## Adjusting strain along [110] under uniaxial stress to reach a target minimum direct gap in BaSrHfSnO6 (F-43m)

Target for this search: a minimum direct gap of 4.01 eV for BaSrHfSnO6 (F-43m), within 0.01 eV, set by choosing the strain along [110] under uniaxial stress. The runs are done with PBEsol in Quantum ESPRESSO. At present, the calculations can be carried out at -0.75, 0, +0.75 and +1.5 % only.

At +1.5 %, the first result is 3.96 eV.

Too low at the extreme setting means the remaining settings are all on one side. The next run uses +0.75 % and returns 4.01 eV.

With this result inside the tolerance, no further runs are needed.